To identify the shear strain between [100] and [001] giving a mean nearest-neighbour distance of 2.5353 Å (tolerance 0.0008 Å) for AlGaIn2As4 (Pmm2), we performed PBE calculations in VASP at several settings. Runs are available at 0, +1.2, +2.4 and +3.6 % and at no other settings.

At +1.2 %, the calculated value is 2.5414 Å.

The value is too high. A further run at +3.6 % was needed to determine the direction of the trend, and gives 2.5328 Å.

A linear estimate based on the last two points places the target near +2.9 %. We therefore ran at +2.4 %, the closest setting available, and obtained 2.5370 Å.

Neither +2.4 % nor +3.6 %, which are neighbours among the available settings, gives a result within the tolerance, although the target of 2.5353 Å lies between the two. The closer is +2.4 %, at 2.5370 Å. A straight-line estimate between the two results places the target at approximately +2.9 %.